Calculations with PW91 in Quantum ESPRESSO 7.5 are used to find, among 10 crystals of two elements, one whose volume per atom equals 12.14 Å³ within 0.90 Å³. One candidate is calculated at a time. The candidates and their known mean atomic mass are as follows.

```
candidate    structure  mean atomic mass (u)
CdTe          wurtzite                 120.0
NbN            WC type                  53.5
RuSi2         fluorite                  52.4
ZnO           P4_2/mnm                  40.7
BaAu2           P6/mmm                 177.1
AgI          rock salt                 117.4
PbTe         rock salt                 167.4
HfC        zinc blende                  95.3
TiIn            P4/mmm                  81.3
BAs          NiAs type                  42.9
```

Earlier results for crystals of two elements show that those with a higher mean atomic mass mostly have a larger volume per atom. This guides the choice of the next candidate.

The search starts with PbTe, which gives 35.22 Å³. As the result exceeds the target, the next candidate should have a lower mean atomic mass. RuSi2, with 52.4 u, yields 15.30 Å³. To bring the result down, a crystal with a lower mean atomic mass is chosen, namely ZnO at 40.7 u, and it yields 12.83 Å³. This value lies within the tolerance, which identifies the crystal sought. The search stops after three runs.